## Choice of biaxial strain in the (001) plane for a target density in ZnGeN2 (Pna2_1)

Problem: at which biaxial strain in the (001) plane does the density of ZnGeN2 (Pna2_1) reach 5.885 g/cm³, within 0.030 g/cm³? Calculations with PET-OMat-S in UPET 0.3.1 answer this. Admissible settings: -3, -1.5, 0, +1.5 and +3 %. No intermediate values can be computed.

At −1.5 %, the first run yields 6.009 g/cm³. With the value too high, the next setting is chosen on the side indicated by physics: stretching a crystal usually lowers its density. This gives +1.5 %, with the result 5.735 g/cm³. The linear estimate from the last two runs is about −0.1 %. The next run is at the nearest setting, 0 %, and gives 5.869 g/cm³. This meets the target 5.885 g/cm³ within the tolerance. The search ends, having taken three runs.